Which of 13 crystals that contain scandium has a band gap of 4.393 eV, to within 0.200 eV? We calculate the band gap for one candidate at a time, using PBE in GPAW. Before these calculations, the structures were relaxed with PBEsol, a different method.

Each candidate is listed below together with its mean atomic mass, which is known beforehand.

```
candidate      structure  mean atomic mass (u)
Sc4N3F3               C2                  27.9
Sc3AlO6               R3                  25.8
ScInO3               R32                  41.6
ScS            rock salt                  38.5
LiScO2          P4_12_12                  21.0
Sc2In2GeSnSe8       C222                  81.6
ScInO3             P-3m1                  41.6
ScAlGa2S6             R3                  40.4
YSc2N3             P-3m1                  36.8
ScAlN2              Pmmn                  25.0
ScAl2InO6             Cm                  31.0
ScCoTe             P-43m                  77.2
ScAlCu2O4           C2/m                  32.9
```

Earlier results for crystals that contain scandium show that mean atomic mass and band gap mostly move in opposite directions, so that a higher mean atomic mass tends to go with a smaller value of band gap. We use this to guide the choice among the candidates.

The search opens with YSc2N3, whose band gap is 0.000 eV. This is too low, so we turn to a crystal with a lower mean atomic mass: LiScO2, whose mean atomic mass is 21.0 u. It gives 4.389 eV. We have therefore found the crystal we were looking for, after two runs in total.